Target: a uniaxial stress of 1.410 GPa for ZrWMoO8 (Cm), within 0.100 GPa. Setting varied: strain along [010] under uniaxial stress. Method: PBEsol in VASP. Keep in mind that the calculations are available at -1.5, -0.75, +0.75 and +1.5 % and at no other settings.

Run 1 is at −0.75 % and yields −0.651 GPa.

The current value is too low, and more stretching needs more tensile stress. This points to +1.5 % as the next setting. The run gives 1.394 GPa. This falls inside the tolerance, so no further runs are needed. In total the search took two runs.